Among 11 crystals of space group P1, a crystal with a minimum direct gap of 4.085 eV within 0.100 eV is sought. The minimum direct gap is calculated for one candidate at a time, with PBE in VASP 6.6.1.

Each candidate is listed below with its known mean atomic mass.

| candidate | mean atomic mass (u) |
|---|---|
| LuYAl6O12 | 30.9 |
| HfTiSi2N4O2 | 37.1 |
| Al5InWO12 | 32.9 |
| Al4Sb2AsP | 57.2 |
| Li3SbTe4O12 | 42.2 |
| Zr2HfGeO8 | 46.8 |
| Zr2N2O | 45.3 |
| Zr3HfO8 | 48.3 |
| Al3In5O12 | 42.4 |
| GeSnSb4Te8 | 121.4 |
| YGa9In2N12 | 46.4 |

Earlier results for crystals of space group P1 show that those with a higher mean atomic mass mostly have a smaller minimum direct gap. For crystals of space group P1, this is used to guide the choice.

1. For Al4Sb2AsP, the first candidate, a minimum direct gap of 0.701 eV is obtained.
2. A lower mean atomic mass is sought because the last value is too low. The candidate LuYAl6O12 (30.9 u) is taken and gives 4.057 eV.

This result is close enough to 4.085 eV, and the crystal is taken as the one sought. In total, two runs were made.